The aim is to find which of 13 crystals that contain arsenic has a band gap of 0.993 eV, within 0.050 eV. The band gap is calculated for one candidate at a time with PBEsol+D3(BJ) in SIESTA. The crystal structures had been relaxed with PBEsol before these calculations.

The following table gives the known mean atomic mass of each candidate.

| candidate | mean atomic mass (u) |
|---|---|
| In5Sb3AsP (R3m) | 105 |
| Ga6As5N (P3m1) | 67 |
| AlInAs2 (P-4m2) | 73 |
| Al3InAs2P2 (Pmm2) | 51 |
| Al3InAs2P2 (Fmm2) | 51 |
| Al3SbAs2 (Imm2) | 59 |
| GaIn2As3 (Cc) | 87 |
| Al3AsP2 (Cm) | 36 |
| In3AsPN (Imm2) | 77 |
| Ga3As2P (Pmn2_1) | 65 |
| Al3Ga2InAs6 (P1) | 65 |
| Al2GaIn2As5 (R3m) | 73 |
| KSr2AsI2 (P-6m2) | 91 |

Earlier results for crystals that contain arsenic show that those with a higher mean atomic mass mostly have a smaller band gap. This was used to guide the choice of the next candidate. The first candidate is GaIn2As3, and its band gap comes out as 0.000 eV. This is too low, so a crystal with a lower mean atomic mass is next: Al3InAs2P2 (Pmm2), whose mean atomic mass is 51 u. It gives 1.048 eV. This is too high, so a crystal with a higher mean atomic mass is next: Al3SbAs2, whose mean atomic mass is 59 u. It gives 1.011 eV. The result for Al3SbAs2, 1.011 eV, is close enough to 0.993 eV, and the search ends here.